### Finding the strain along [11-20] under uniaxial stress that gives InGaZnO4 (R3m) a chosen band gap

The task is to find the strain along [11-20] under uniaxial stress at which InGaZnO4 (R3m) has a band gap of 3.006 eV. A result within 0.005 eV counts. We use HSE06 in the unnamed code. Keep in mind that we cannot pick any setting we like. Runs exist for -4.5, -3, -1.5 and 0 % and nothing else.

We begin with a run at −3 %. It returns 2.977 eV.

The value is below the target. With a single point we cannot yet see the direction. We try −1.5 %. The result is 3.009 eV.

This is within the tolerance, and the search ends. In total we made two runs.